This section searches 12 crystals of three elements for a minimum direct gap of 0.825 eV, with a tolerance of 0.100 eV. The minimum direct gap of each candidate is computed in turn with VASP at the PBE+D3(BJ) level. The calculations used crystal structures relaxed with PBE.

The mean atomic mass of each candidate is already known and is listed below.

```
candidate  structure  mean atomic mass (u)
SnSiO4        Pmn2_1                  35.1
AuBS2          I-42d                  68.0
Al2InP3       Cmc2_1                  43.6
Si4GeC5           Cm                  24.5
Ga5As2P3         R3m                  59.1
RbLaO2          R-3m                  64.1
Al3InO6          R-3                  29.2
AlAsO4        P3_121                  27.7
K5Sr2As3      I4/mmm                  59.5
NaGaSe2       I4/mcm                  62.7
AlBAs2           R3m                  46.9
LaAlO3        I4/mcm                  42.8
```

Earlier results for crystals of three elements show that those with a higher mean atomic mass mostly have a smaller minimum direct gap. This was used to guide the choice.

The first candidate is Al2InP3, with a minimum direct gap of 1.879 eV.

The value is above the target, and Ga5As2P3, with a higher mean atomic mass of 59.1 u, is tried next. It gives 0.848 eV.

The result matches the target of 0.825 eV, so this is the crystal sought. The search took two runs.